**Search for a given entropy at 298 K among crystals of three elements**

This entry seeks, among 9 crystals of three elements, one with an entropy at 298 K of 25 J/(K·mol of atoms), within 1 J/(K·mol of atoms). The entropy at 298 K is calculated for one candidate at a time with PET-OMAD-S in UPET. Below, the candidates appear with their mean atomic mass, which is known in advance.

```
candidate,mean atomic mass (u)
YPtSb (half-Heusler),135.25
TiSi2C3 (I-4m2),23.34
CaAuAs (half-Heusler),103.99
GaAlP2 (I-42d),39.66
TaCo2Ru (P4/mmm),99.97
BaLiSb (P6_3/mmc),88.68
Sr4SeS3 (Pm-3m),65.70
NaZnAs (P4/nmm),54.43
Al2InP3 (Imm2),43.62
```

Within crystals of three elements, earlier results link a higher mean atomic mass to a higher entropy at 298 K in most cases, which guides the choice of candidates.

The search opens with NaZnAs, whose entropy at 298 K comes out as 37 J/(K·mol of atoms).

With the result too high, TiSi2C3 is chosen for its lower mean atomic mass of 23.34 u. It returns 12 J/(K·mol of atoms).

From a linear estimate the target lies near a mean atomic mass of 39.51 u. Among the candidates left, GaAlP2 at 39.66 u is closest. It returns 24 J/(K·mol of atoms).

Here the crystal that was looked for is found, and no further candidates are needed.